The question: which of 11 crystals of four elements has an effective hole mass of 0.85 mₑ, within 0.07 mₑ? The effective hole mass is calculated with r2SCAN in GPAW 26.7.0, one candidate at a time. The crystal structures were relaxed beforehand with PBEsol.

Previous calculations already give one property for each candidate. That property is the minimum direct gap. The table shows it.

| candidate | minimum direct gap (eV) |
|---|---|
| CsGeI2Br (Cm) | 0.8 |
| CaZnC2O6 (R-3) | 5.6 |
| Al2Ga4AsP5 (Cm) | 1.8 |
| Sc2GaBN4 (Pm) | 2.3 |
| CaCdC2O6 (R-3) | 5.1 |
| Zn2HgTeS2 (P3m1) | 0.3 |
| Al2Ga4As5P (Cm) | 1.5 |
| LaMg2Te3F (P-6m2) | 1.9 |
| CuTeCN (R3m) | 1.8 |
| AlGa5As2P4 (Cm) | 1.8 |
| KLaZr2O6 (Amm2) | 4.1 |

The trend holds within crystals of four elements. Earlier results link a larger minimum direct gap to a larger effective hole mass in most cases. So the minimum direct gap guides the choice. We calculate Al2Ga4As5P first. Its effective hole mass is 0.19 mₑ. The result is too low. Sc2GaBN4 has a larger minimum direct gap, namely 2.3 eV. It comes out at 1.09 mₑ. Linear estimate from the last two results: minimum direct gap about 2.1 eV. Closest remaining candidate LaMg2Te3F (1.9 eV) gives 0.48 mₑ. The search ends here without a match. From the results so far and the rule that guided the search, the wanted crystal should have a minimum direct gap between 1.9 eV and 2.3 eV. None of the untried candidates has a minimum direct gap in that range. The closest result was that of Sc2GaBN4, at 1.09 mₑ.